Task: determine the share of Mg replaced by Zn for which the volume per atom of MgCN2 (R-3m) equals 10.623 Å³ to within 0.020 Å³, using r2SCAN calculations in the unnamed plane-wave code. Only 0, 33.3, 66.7 and 100 % may be used as settings for the runs.

Starting at 33.3 %, the calculation gives 10.769 Å³. Since the result exceeds the target and one run gives no direction, we next try 0 % and obtain 10.861 Å³. A linear estimate from the last two runs puts the target near 86 %. We take the closest setting, 100 %, and obtain 10.592 Å³. The results at 33.3 % and 100 % bracket the target. At 66.7 %, between them, we obtain 10.680 Å³. Neither 66.7 % nor 100 % gives a result within the tolerance, although the target of 10.623 Å³ lies between them and no setting exists in between. The closest result is that of 100 %, namely 10.592 Å³. A straight line through the two results meets the target at about 88 %.